We searched 10 crystals of space group Pmmm for a volume per atom of 12.56 Å³ within 0.30 Å³, running PBE in CP2K 2026.2 on one candidate at a time.

The table gives the mean atomic mass of each candidate, known in advance.

```
candidate   mean atomic mass (u)
Li2HfV                      60.8
BaSrZrSnO6                  53.1
SiGe3O8                     31.2
Hf2TaNbSi4                  92.9
Ti3WSi4                     55.0
ZrNbB4                      37.9
Fe3NiSi8                    37.6
TiTaNb2                    103.7
Ta2Al3Ru3                   93.3
W3SO12                      48.5
```

We relied on a trend seen earlier for crystals of space group Pmmm, where those with a higher mean atomic mass mostly also had a larger volume per atom.

1. First, SiGe3O8 was calculated and gave 9.45 Å³.
2. Too low: the next choice was Li2HfV, whose mean atomic mass was higher at 60.8 u. The result was 17.45 Å³.
3. A linear estimate from the last two results gave a mean atomic mass of about 42.7 u. The closest remaining candidate was ZrNbB4 (37.9 u), which gave 9.74 Å³.
4. The linear estimate pointed to a mean atomic mass of about 46.3 u. Among the remaining candidates, W3SO12 was nearest with 48.5 u, and it gave 12.56 Å³.

This was the crystal the search had been looking for, found after four runs.